### Setting the volume per atom of CaO (rock salt) by varying the biaxial strain in the (001) plane

At what biaxial strain in the (001) plane does the volume per atom of CaO (rock salt) reach 13.879 Å³, to within 0.040 Å³? We answer this with rigid-ion Morse calculations in LAMMPS. Calculations are available only at 0, +1.2, +2.4 and +3.6 %, so the answer has to be one of these settings.

A first calculation at +3.6 % yields 14.440 Å³. Because stretching a crystal usually gives it more volume and the current value is too high, the search moves to +2.4 %. The result there is 14.159 Å³.

Drawing a straight line through the last two results, we expect the target near +1.2 %. We therefore run at +1.2 %, the closest available setting, and obtain 13.881 Å³. The result is therefore acceptable and no further runs are needed.